Locating a wanted Debye temperature among crystals that contain platinum

The task in this entry is to find, among 15 crystals that contain platinum, one whose Debye temperature is 248.7 K within 8.0 K. Each candidate is calculated separately with PET-OMat-S in UPET.

For every candidate I already have the mean atomic mass, as the following table shows.

| candidate | structure | mean atomic mass (u) |
|---|---|---|
| Ni3Pt2Si3Ge2 | P3m1 | 79.58 |
| Ni2PtRuSi2Ge2 | Pm | 76.87 |
| PdPt3 | Pmmm | 172.91 |
| YGa2Pt2 | I4/mmm | 123.70 |
| Fe2Ni4PdPt | Amm2 | 81.00 |
| NiPdPt2Ir4Si8 | Cm | 96.80 |
| Al2AuPt | P2_1/c | 111.50 |
| MgTiPt2 | P4/mmm | 115.58 |
| CoPtB2 | I-4m2 | 68.91 |
| NiCu9Pt2 | Cmmm | 85.06 |
| Fe2Co3Ni2Pt | Pmmm | 75.12 |
| PdPt3Si3Ge | Pm | 106.07 |
| Pt2SiGe | P4mm | 122.72 |
| Al3NiPtIr | P4mm | 87.82 |
| PdPtSi2 | Pm | 89.42 |

The choice is guided by a trend seen earlier for crystals that contain platinum. Where the mean atomic mass is higher, the Debye temperature is mostly lower.

PdPt3Si3Ge comes first and gives 300.1 K. To bring the value down I take Pt2SiGe, whose mean atomic mass of 122.72 u is higher. It yields 250.5 K. This crystal fits 248.7 K, and it ends the search after two runs.